Using tblite with GFN1-xTB, we searched for the biaxial strain in the (111) plane that brought the mean nearest-neighbour distance of InP (zinc blende) to 2.5889 Å, within a tolerance of 0.0004 Å. Only the settings -1.5, -0.75, 0, +0.75 and +1.5 % were available for the calculations.

A first calculation was performed at 0 % and yielded 2.5872 Å. The next step followed from the fact that stretching a crystal usually moves its atoms apart. Given that the value so far was too low, +0.75 % was evaluated and produced 2.5880 Å. A linear estimate based on the last two runs gave about +1.59 %, and the next calculation was made at the nearest setting, +1.5 %. It gave 2.5890 Å. The result was accordingly accepted as matching the target of 2.5889 Å, and the search was stopped.